We want to find the biaxial strain in the (100) plane at which In6As5P (Cm) has a mean nearest-neighbour distance of 2.583 Å, with a tolerance of 0.002 Å. To do this, we run PBEsol calculations in the unnamed code at several settings. Keep in mind that the search is limited to the settings -4.5, -3, -1.5 and 0 %, because runs can only be carried out at these.

At 0 %, the starting point, the calculation yields 2.606 Å. The result so far is too high. Since stretching a crystal usually moves its atoms apart, the next setting should lie on the side that corrects this, so we ran -3 %, which gave 2.584 Å. That is close enough to the target of 2.583 Å, and no further runs were needed. In total the search took two runs.